## A search of crystals of three elements for a given maximum zone-centre phonon frequency without LO shift

Among 13 crystals of three elements, which has a maximum zone-centre phonon frequency without LO shift of 987 cm⁻¹, within 20 cm⁻¹? We calculate the maximum zone-centre phonon frequency without LO shift for one candidate after another with PBEsol in VASP. Known values of the mean atomic mass for the candidates are as follows.

```
candidate  structure  mean atomic mass (u)
Sn3Te2S        P-3m1                107.23
GaIn2As3        Imm2                 87.35
KSbO3            R-3                 41.77
Li3AlN2     I4_1/amd                 12.64
TiNb2N3       I4/mmm                 45.95
TiTaS4          Cmmm                 59.51
NbSiAs        P4/nmm                 65.30
BeSnS2          P3m1                 47.96
TiAl2Ru3       P-3m1                 67.51
ScAlP2        P4/mmm                 33.47
YTaO4          I-4m2                 55.64
Mg3Sb2P4       P-43m                 48.93
Nb3MoN4        Pm-3m                 53.84
```

Among crystals of three elements, a higher mean atomic mass mostly goes with a lower maximum zone-centre phonon frequency without LO shift, according to earlier results. The search uses this rule.

Start with YTaO4. The result is 708 cm⁻¹. This is too low, so a crystal with a lower mean atomic mass is tried next: Li3AlN2, whose mean atomic mass is 12.64 u. It gives 975 cm⁻¹. This crystal is the one sought, and the search ends.